An interlayer binding energy of 0.06 J/m², to within 0.01 J/m², is wanted from among 12 sheets that contain sulfur. The interlayer binding energy is worked out in GPAW with LDA, one crystal at a time.

Values of layer spacing for the candidates come from earlier calculations and are given below.

| candidate | form | layer spacing (Å) |
|---|---|---|
| In2SeS | parallel, S over In | 8.014 |
| TaS2 | parallel, S over Ta | 5.924 |
| SnS2 | parallel, S over Sn | 5.831 |
| WTeS | turned 180°, S over Te | 7.161 |
| Ga2SeS | parallel, S over Se | 8.461 |
| HfSeS | parallel, S over S | 5.843 |
| ZrS2 | turned 180°, S over a deeper S | 5.742 |
| WSeS | parallel, S over Se | 6.957 |
| WS2 | turned 180°, S over a hollow | 6.192 |
| GeSeS | turned 180°, S over Ge | 5.689 |
| HfTeS | parallel, Te over Hf | 6.340 |
| NbS2 | turned 180°, S over S | 6.343 |

Earlier results for sheets that contain sulfur show that those with a larger layer spacing mostly have a lower interlayer binding energy. This guides the choice here, though the rule is drawn from sheets that contain sulfur only.

The first candidate is NbS2, with an interlayer binding energy of 0.15 J/m².

Too high. The next candidate should have a larger layer spacing, so In2SeS (8.014 Å) is tried. It gives 0.16 J/m².

Against the rule of thumb, In2SeS ends up further from the target. Clearly layer spacing is not the only factor. The search goes on. Since the value is too high, Ga2SeS is chosen for its larger layer spacing of 8.461 Å. Its result is 0.06 J/m².

The crystal matches the target of 0.06 J/m², so no further crystals need checking.